Ionisation energy of CdGeN2 (P3m1) as a function of thickness of a film with (11-20) faces

Here the ionisation energy of CdGeN2 (P3m1) should come out at 4.91 eV, within 0.02 eV. The unknown is the thickness of a film with (11-20) faces. We search for it with WC runs in SIESTA 5.4.2. Before these calculations, each crystal structure had been relaxed with PBEsol. Calculations can be run at 4.9, 6.6, 8.2 and 9.8 Å, and at no other setting.

A first calculation at 4.9 Å gives 5.29 eV.

The first setting was the outermost one available. Its value was too high. So the remaining choices all lie on one side. We try 6.6 Å next and obtain 5.14 eV.

That step went the right way but not far enough. We go further, to 8.2 Å. This gives 4.97 eV.

Right direction, too small a step. The next run is at 9.8 Å, further on, and gives 4.91 eV.

That is close enough to 4.91 eV. The search stops after four runs.